**Search of crystals of space group P1 for a wanted Debye temperature**

Among 10 crystals of space group P1, one with a Debye temperature of 305 K, within 10 K, was to be found. Candidates were calculated one at a time with PBEsol in the unnamed code.

From earlier calculations, the following values of volume per atom are available for the candidates:

| candidate | volume per atom (Å³) |
|---|---|
| BeCu2GeTe3Se | 23.649 |
| AlGa4InAs3P3 | 22.219 |
| Ag2H6SeSO10 | 11.509 |
| AlInCu2SeS3 | 20.113 |
| AlAgSiTe3Se | 28.157 |
| Sc7Ga5Ge6O30 | 11.985 |
| MgGa2TeSe3 | 26.598 |
| Mg4SiGeSn2N8 | 12.538 |
| YSc2In2N5 | 12.360 |
| MgGa2Te3Se | 29.821 |

The candidates were chosen with the help of earlier results for crystals of space group P1, in which a larger volume per atom mostly goes together with a lower Debye temperature.

First, AlAgSiTe3Se was calculated, with a result of 207 K.

To bring the result up, BeCu2GeTe3Se was taken next, as its volume per atom of 23.649 Å³ is smaller. It gave 261 K.

By a linear estimate through the last two results, the target lies at a volume per atom of about 19.976 Å³. Among the remaining candidates, AlInCu2SeS3 is closest, at 20.113 Å³, and gave 310 K.

With this value the target of 305 K is reached within the tolerance, and this crystal was taken as the answer after three runs.